## Screening crystals of space group I4/mmm for a target entropy at 298 K

This search covers 11 crystals of space group I4/mmm. The target entropy at 298 K is 30.32 J/(K·mol of atoms), within 1.00 J/(K·mol of atoms). Candidates are calculated one after the other with PET-OMAD-S in UPET 0.3.1.

Each candidate's mean atomic mass is already available:

| candidate | mean atomic mass (u) |
|---|---|
| Sc2AlN3 | 26.5 |
| BaO2 | 56.4 |
| HfTi2CN2 | 52.4 |
| YNi2B2C | 40.0 |
| YRu2P2 | 70.6 |
| TlCu2S2 | 79.1 |
| Al3Mo2 | 54.6 |
| LaRu2P2 | 80.6 |
| NbPd3 | 103.0 |
| ScAu2 | 146.3 |
| Ti2VC3 | 30.5 |

Earlier data on crystals of space group I4/mmm: mean atomic mass and entropy at 298 K mostly rise together. So a higher mean atomic mass points to a higher entropy at 298 K. This guides the selection.

The search starts with YRu2P2. Result: 26.56 J/(K·mol of atoms). The result is too low. Next is a crystal with a higher mean atomic mass: LaRu2P2, with 80.6 u. It gives 30.36 J/(K·mol of atoms). This crystal meets the target. The search is complete.